I sought, among 13 crystals that contain ruthenium, a crystal with a density of states near the Fermi level of 0.773 states/eV per atom within 0.040 states/eV per atom. The density of states near the Fermi level was computed with WC in GPAW, one candidate at a time. The geometries come from an earlier relaxation with PBE.

For each candidate the mean atomic mass is already known. It is listed in the following table.

<table>
<tr><th>candidate</th><th>mean atomic mass (u)</th></tr>
<tr><td>LaRu3Si2 (P6/mmm)</td><td>83</td></tr>
<tr><td>Ni2Ru3 (Immm)</td><td>84</td></tr>
<tr><td>Ru2SiGe (Pmn2_1)</td><td>76</td></tr>
<tr><td>KLaRu2Se6 (P4/mmm)</td><td>85</td></tr>
<tr><td>Ru4WMo3 (P-6m2)</td><td>109</td></tr>
<tr><td>Sr2HfRuO6 (P4/mmm)</td><td>55</td></tr>
<tr><td>TiTaRu4 (F-43m)</td><td>106</td></tr>
<tr><td>PdPt2RuSi4 (Pm)</td><td>89</td></tr>
<tr><td>AgRu (WC type)</td><td>104</td></tr>
<tr><td>NiPtRu2Si4 (Pm)</td><td>71</td></tr>
<tr><td>Ru2Ge3 (P-3m1)</td><td>84</td></tr>
<tr><td>SrRu2PbO6 (Imm2)</td><td>59</td></tr>
<tr><td>Cd3CoAgRu3 (P4mm)</td><td>101</td></tr>
</table>

Among crystals that contain ruthenium, a higher mean atomic mass has mostly gone together with a higher density of states near the Fermi level in earlier results, and I let this guide my choice. I began with LaRu3Si2, for which the density of states near the Fermi level comes out as 0.952 states/eV per atom. The result is above the target. Moving to a lower mean atomic mass, I took Ru2SiGe, at 76 u, which gives 0.754 states/eV per atom. That matches the target of 0.773 states/eV per atom, and the search among the crystals is complete.